Calculations with PBEsol in Quantum ESPRESSO 7.5 are used to find the pressure at which the lattice parameter a of WO3 (P6/mmm) comes to 7.24 Å, within 0.01 Å. The available runs cover 0, 5, 10, 15 and 20 GPa and nothing in between.

The first run, at 0 GPa, gives 7.38 Å. So far the result is too high, and pressure usually shortens the lattice parameters. That points the search toward 5 GPa, where the value becomes 7.31 Å. A linear estimate based on the last two runs lands at about 10.0 GPa, so the next run uses 10 GPa, the nearest available setting. It gives 7.24 Å. This result falls inside the tolerance, and the search stops here.